### Picking out one of the films that contain caesium by its ionisation energy

Among 16 films that contain caesium, we look for one with an ionisation energy of 3.0 eV, within 0.2 eV. We calculate candidates one by one with PBEsol in Quantum ESPRESSO. Previous calculations supply the band gap for all candidates, which the table shows.

```
candidate,crystal structure,film,band gap (eV)
CsBaI3(010),Pnma,10.5 Å,3.632
CsSi(001),Cmcm,7.8 Å,0.272
CsBrF(110),I4/mmm,9.1 Å,2.625
CsRbH2(11-20),R-3m,10.7 Å,1.910
Cs2BrCl(11-20),R-3m,5.0 Å,4.278
Cs2NiO2(110),I4/mmm,6.2 Å,1.145
Cs2S3(100),Cmc2_1,7.6 Å,1.719
Cs2RbBr3(001),–,"10 Å, Cs at the surface",4.261
CsCuO(100),Cmcm,5.9 Å,0.730
CsKF2(110),P4/mmm,8.6 Å,4.474
Cs4CuRhC4(11-20),P-3m1,11.2 Å,0.909
CsCl(110),rock salt,14.6 Å,4.341
Cs2NbCuSe4(100),Fddd,5.7 Å,0.233
CsTlP2S6(100),Imm2,14.2 Å,1.697
CsSrCl3(110),Cmcm,16.5 Å,4.773
CsScF4(100),I-4m2,8.1 Å,6.365
```

Earlier results for films that contain caesium show that those with a larger band gap mostly have a higher ionisation energy. We use this to guide the choice.

1. We begin the search with CsCuO(100) and obtain 1.9 eV.
2. We need a higher value, so we choose CsRbH2(11-20), with a larger band gap of 1.910 eV. Its result is 3.0 eV.

So this is the crystal we want. The search takes two runs in total.